## Selecting among films with (11-20) faces by their ionisation energy

This page records a search among 11 films with (11-20) faces for an ionisation energy of 7.55 eV (tolerance 0.08 eV). Each candidate was calculated individually with HSE06@PBE as implemented in GPAW 26.7.0. Structural relaxation was carried out beforehand with PBE, and the resulting structures were used without further change. The band gap of each candidate is known from earlier calculations and is listed in the table below.

| candidate | crystal structure | film | band gap (eV) |
|---|---|---|---|
| RbLuSO(11-20) | R3m | 7.4 Å | 3.4 |
| MgZrO3(11-20) | R3c | 5.3 Å | 5.7 |
| MgZn3O4(11-20) | P3m1 | 6.6 Å | 3.5 |
| AlN(11-20) | wurtzite | 7.8 Å | 3.9 |
| MgCdTe2(11-20) | R3m | 4.6 Å | 3.0 |
| In3AsP2(11-20) | P3m1 | 6.4 Å | 1.2 |
| BP(11-20) | wurtzite | 11.2 Å | 1.6 |
| Li2NbBiO6(11-20) | R-3 | 5.3 Å | 2.6 |
| MgZnO2(11-20) | R3m | 8.2 Å | 3.6 |
| Al2InN3(11-20) | P3m1 | 6.5 Å | 2.2 |
| GaInN2(11-20) | R3m | 6.8 Å | 1.6 |

Among films with (11-20) faces, a larger band gap has in earlier results mostly gone together with a higher ionisation energy, and the search makes use of this.

Starting with BP(11-20), the result is 5.77 eV. To raise the result, a candidate with a larger band gap is needed. AlN(11-20), at 3.9 eV, gives 6.56 eV. The next candidate is MgZrO3(11-20), selected for its larger band gap of 5.7 eV, since the previous value was too low. Its result is 7.52 eV. The result falls within the tolerance, so this crystal is the one that was looked for, and the search ends after three runs.